Task: find which of 9 crystals that contain phosphorus has a Debye temperature of 294 K within 9 K, calculating the Debye temperature with LDA in Quantum ESPRESSO 7.5 for one candidate at a time. Each candidate's mean nearest-neighbour distance, taken from earlier calculations, is listed below.

```
candidate    structure  mean nearest-neighbour distance (Å)
La4PTe3          Pm-3m                                3.126
WP             WC type                                2.434
InP        zinc blende                                2.521
NbP             I4_1md                                2.506
La4As3P          Pm-3m                                3.018
K2Mg2SbP          Imma                                2.915
Y4AsP3           Pm-3m                                2.797
Al4AsP3          P-43m                                2.367
Al2AsP            R-3m                                2.533
```

The choice is guided by earlier results for crystals that contain phosphorus: a larger mean nearest-neighbour distance mostly means a lower Debye temperature. First: NbP, giving 550 K. Too high, hence La4PTe3, with mean nearest-neighbour distance 3.126 Å, which is larger. It gives 239 K. Linear estimate from the last two results: mean nearest-neighbour distance about 3.016 Å. Closest remaining: La4As3P at 3.018 Å, result 296 K. So this crystal is the one sought.